The question is which biaxial strain in the (001) plane brings the density of ZnTe (zinc blende) to 5.76 g/cm³, within 0.01 g/cm³. Each run uses optB86b-vdW in VASP 6.6.1. Only the settings -3.6, -2.4, -1.2 and 0 % are available for runs.

Starting at 0 % gives 5.57 g/cm³. Because stretching a crystal usually lowers its density, a value that is too low points to -2.4 %. That setting gives 5.69 g/cm³. A linear estimate from the last two runs puts the target near -3.8 %. The closest setting, -3.6 %, yields 5.76 g/cm³. The result lies within tolerance, and the search is complete after three runs.